The task is to find the biaxial strain in its plane at which the minimum direct gap of NbSn2BiO6 (single layer) reaches 2.785 eV, within 0.002 eV. Calculations with PBEsol in GPAW 26.7.0 answer this. Calculations are available only at 0, +0.8, +1.6 and +3.2 %.

The starting point is 0 %. There the value is 2.789 eV. The first run used an extreme setting. Its value was too high. Only settings on one side remain. The next run uses +1.6 %. It gives 2.764 eV. The runs at 0 % and +1.6 % lie on either side of the target. A run at +0.8 % follows. Its result is 2.785 eV. The target of 2.785 eV is reached within the tolerance. The search ends after three runs.